The task: find, among 11 crystals of space group P4/mmm, a crystal whose Debye temperature is 204.9 K within 7.0 K. We run EAM in LAMMPS, one candidate at a time. For all candidates the mean atomic mass is known in advance:

```
candidate  mean atomic mass (u)
CuAgPt2                  140.39
AlNi6Pt                   71.78
CuAg                      85.71
TiAlCu2                   50.49
ZrAg5                    105.10
CoMo3                     86.70
NiCu2Ag                   73.41
Fe2Co5Ni                  58.13
AuPd                     151.69
FePt                     125.46
FePt2Mo                  135.49
```

Earlier results for crystals of space group P4/mmm show that those with a higher mean atomic mass mostly have a lower Debye temperature. We use this to choose the next candidate.

For Fe2Co5Ni, the first candidate, the Debye temperature is 373.6 K. Too high. We move to a higher mean atomic mass and take CuAgPt2, with 140.39 u, which gives 278.2 K. Since that is too high, we choose AuPd, with a higher mean atomic mass of 151.69 u, and obtain 206.7 K. So this crystal is the one we were looking for.